**Finding the pressure that gives Si2Ge3Sn (P3m1) a target volume per atom**

The question is which pressure gives Si2Ge3Sn (P3m1) a volume per atom of 22.9 Å³, within 0.1 Å³. Runs at several settings with PBEsol in VASP 6.6.1 answer it. For reference, the available settings are 0, 1, 2 and 3 GPa, and no others.

We begin at 0 GPa, which gives 23.5 Å³. A value that is too high calls for a change of setting, and pressure lowers the volume per atom. The next choice is 1 GPa, with a result of 23.2 Å³. From the last two runs, a linear estimate gives roughly 2.0 GPa. The next run is at 2 GPa, the nearest available setting, with a result of 22.9 Å³. The result meets the target within the tolerance, which ends the search after three runs.

All runs described so far appear in the following table, in the order they were carried out.

| pressure (GPa) | volume per atom (Å³) |
|---|---|
| 0 | 23.5 |
| 1 | 23.2 |
| 2 | 22.9 |